# Mn2CoNi (Pmmm): pressure required for a target lattice parameter c

For Mn2CoNi (Pmmm), the aim is a lattice parameter c of 5.040 Å, within 0.005 Å, by adjusting the pressure. Each run is calculated with MEAM in LAMMPS. Calculations are available only at 0, 4, 8 and 12 GPa.

At 0 GPa, the first run yields 5.102 Å. The value so far is too high. Since pressure usually shortens the lattice parameters, the next setting is 8 GPa, which gives 5.037 Å. This falls within the tolerance, which concludes the search.